### Finding the biaxial strain in the (0001) plane that gives a target volume per atom for GaInN2 (R-3m)

For GaInN2 (R-3m), I searched for the biaxial strain in the (0001) plane that gives a volume per atom of 10.66 Å³ within 0.03 Å³, using PBEsol in VASP 6.6.1. The setting can only take the values -3, -2, -1 and 0 %.

A first run at −3 % yields 10.48 Å³. Current result: too low. Stretching a crystal usually gives it more volume, so the correction points one way, and −2 % is the next run. It gives 10.65 Å³. That is within the tolerance of the target, so the search stops here after two runs.